## Looking through crystals of two elements for a suitable Young's modulus

This part looks for a crystal among 15 crystals of two elements whose Young's modulus is 108.8 GPa, with a tolerance of 10.0 GPa. Candidates are calculated one after the other with r2SCAN, using GPAW.

The volume per atom of each candidate is already known from earlier calculations and is listed in the table below.

| candidate | volume per atom (Å³) |
|---|---|
| BaSe (rock salt) | 36.910 |
| LuZn (CsCl type) | 20.664 |
| Mg3P (Cu3Au type) | 18.763 |
| YGa3 (Cu3Au type) | 19.061 |
| SrPb2 (CdI2 type) | 35.011 |
| NiH (rock salt) | 6.256 |
| LiZn (CsCl type) | 14.255 |
| HfC (NiAs type) | 13.252 |
| CuCl (zinc blende) | 19.430 |
| OsAs2 (Pnnm) | 16.999 |
| Si5Ge (P3m1) | 20.620 |
| TaP (I4_1md) | 15.797 |
| NbC (WC type) | 11.569 |
| GaIr (CsCl type) | 13.903 |
| GeC (rock salt) | 10.264 |

Among crystals of two elements, the Young's modulus has mostly been found to decrease as the volume per atom becomes larger in earlier results, so this helped decide which candidate to try next.

1. The first candidate is CuCl, and its Young's modulus comes out as 24.6 GPa.
2. This is too low, so the next candidate has a smaller volume per atom: HfC, with 13.252 Å³. It gives 358.7 GPa.
3. The last two results give a straight line. The target lies at a volume per atom of about 17.873 Å³. Of the candidates left, OsAs2 is closest (16.999 Å³). It gives 325.5 GPa.
4. The result lies above the target, so YGa3 is tried next, as its volume per atom is larger (19.061 Å³). It gives 109.5 GPa.

With this value inside the tolerance, this crystal is the one that was looked for.